This search asks which pressure gives MgZn2SeS2 (P3m1) a volume per atom of 21.27 Å³, to within 0.06 Å³. Each step is a PBE calculation in VASP. Only the settings 0, 1, 2, 3 and 4 GPa are available for calculation.

At 1 GPa, the calculation returns 21.93 Å³.
The current value is too high. It is known that pressure lowers the volume per atom, so the search shifts to 2 GPa and finds 21.60 Å³.
Fitting a straight line to the last two runs, we expect the target at about 3.0 GPa. The run at 3 GPa, the nearest setting, returns 21.30 Å³.
This one is within the tolerance, and the search finishes.